**Finding the strain along [0001] under uniaxial stress that gives SiGe2Sn (R3m) a chosen transverse strain**

This section searches for the strain along [0001] under uniaxial stress that brings the transverse strain of SiGe2Sn (R3m) to -0.34 %, to within 0.04 %, using PET-MAD-S 1.6 calculations in UPET. For this question the available settings are -1.6, -0.8, +0.8 and +1.6 %. No other values can be computed.

At -0.8 %, the first run yields 0.19 %. Here the value is too high, and a crystal that is stretched in one direction usually shrinks across it. This points to +0.8 % as the next setting, which yields -0.18 %.

A straight line through the last two runs reaches the target at about +1.49 %. The nearest available setting is +1.6 %, which gives -0.35 %. This meets the target of -0.34 % within the tolerance, and no further runs are needed.